# A target maximum zone-centre phonon frequency without LO shift among crystals that contain arsenic

To find which of 14 crystals that contain arsenic reaches a maximum zone-centre phonon frequency without LO shift of 223.4 cm⁻¹ within 20.0 cm⁻¹, calculations with PBEsol+D3 in SIESTA 5.4.2 are made candidate by candidate. The volume per atom of each candidate is known from earlier calculations and is listed below.

| candidate | structure | volume per atom (Å³) |
|---|---|---|
| In2AsP | P-4m2 | 26.63 |
| GaAs | wurtzite | 22.80 |
| As2Te2Se | R-3m | 25.70 |
| GaInAs2 | P3m1 | 25.43 |
| Al2SbAs | P3m1 | 25.98 |
| GaIn2As3 | I-4m2 | 26.39 |
| Al2GaAs3 | I-4m2 | 22.88 |
| LiAsI4 | C2/m | 31.55 |
| Al3SbAsP | P3m1 | 24.02 |
| In2SbAs | P-4m2 | 31.26 |
| ZnCdSi2As4 | I-4 | 22.39 |
| CuAsN2 | I-42d | 11.13 |
| GaBAs2 | R3m | 18.11 |
| CsNa2As | Heusler | 27.89 |

For crystals that contain arsenic, earlier results indicate that the maximum zone-centre phonon frequency without LO shift is mostly lower where the volume per atom is larger. The search uses this as a guide.

The first candidate is Al2SbAs, and its maximum zone-centre phonon frequency without LO shift comes out as 362.9 cm⁻¹.

That is too high, so a crystal with a larger volume per atom comes next: In2SbAs, whose volume per atom is 31.26 Å³. It gives 203.6 cm⁻¹.

Since this is within the tolerance of the target value, this crystal is the one that was looked for, found after two runs.